Our target is a density of 4.76 g/cm³ for K2Zn6O7 (P4_2/mnm), within 0.01 g/cm³. We vary the biaxial strain in the (001) plane and calculate each setting with MACE-MPA-0 in MACE. We restrict the search to -2.4, -1.6, -0.8 and 0 %, since the setup allows runs at these settings only.

We begin with a run at −2.4 %, which gives 4.79 g/cm³. The result so far is too high. Since stretching a crystal usually lowers its density, the search moves to −0.8 %, which gives 4.72 g/cm³.

A straight line through the last two runs reaches the target at about −1.71 %. The nearest available setting is −1.6 %, and it gives 4.76 g/cm³. This falls within the tolerance, which completes the search in three runs.